This search uses r2SCAN in the unnamed code to calculate the static permittivity of 10 crystals of space group R-3 that contain fluorine, one at a time, until one comes to 5.33 within 0.20. Each candidate's band gap is available from earlier work, summarised here:

```
candidate,band gap (eV)
ScInF6,6.910
RbPF6,8.566
ZrZnF6,6.643
NbGaF6,3.584
RbSbF6,6.274
HfZnF6,6.891
TiZnF6,4.630
MgHfF6,8.370
RbAsF6,6.646
RbBiF6,3.873
```

Previous results for crystals of space group R-3 that contain fluorine point to a simple pattern. Where the band gap is larger, the static permittivity is mostly lower, and the search follows that. For the first candidate, RbPF6, the calculated static permittivity is 4.48. That is too low, so a crystal with a smaller band gap is next: MgHfF6, whose band gap is 8.370 eV. It gives 5.16. This crystal fits the target, and the search ends here.